At which biaxial strain in the (0001) plane does the mean nearest-neighbour distance of Li2TaNbO6 (R3) come to 1.957 Å, within 0.002 Å? This was determined from PBE calculations in Quantum ESPRESSO. Only the settings -2.4, -1.2, 0, +1.2 and +2.4 % are accessible in the present set of runs.

A first calculation at 0 % results in 1.936 Å. At this stage the result was too low. It is known that stretching a crystal usually moves its atoms apart, so +1.2 % was chosen next, giving 1.947 Å. A straight line through the last two runs reaches the target at about +2.3 %. The nearest available setting, +2.4 %, gives 1.958 Å. Since this result is within the tolerance, no further runs were needed. In total, the search took three runs.